To find the thickness of a film with (110) faces at which AlSb (zinc blende) has a surface energy of 0.625 J/m² (within 0.003 J/m²), I ran a series of PBEsol calculations with VASP. The choice is restricted to 4.4, 8.7, 13.1 and 17.4 Å, since those are the only settings at which runs can be made.

A first calculation at 13.1 Å comes out at 0.634 J/m². That is too high, and since a single run does not show which way to go, a second run was made at 4.4 Å, giving 0.541 J/m².

Since the target falls between the values at 4.4 Å and 13.1 Å, 8.7 Å was chosen as the next point, which yields 0.626 J/m². That meets the target within the tolerance, so we can stop here.